At what number of layers does the minimum direct gap of CdCl2 (R-3m) come to 5.10 eV, give or take 0.02 eV? This search answers the question with HSE06@PBE calculations run in GPAW. All calculations start from structures previously relaxed with r2SCAN+D3(BJ). Runs are available at 1, 2, 3 and 5 layers and at no other settings.

The first run, at 3 layers, gives 5.01 eV. That is below the target. To learn which way to go we need a second point, and at 2 layers the result is 5.09 eV. With this result inside the tolerance, we stop after two runs.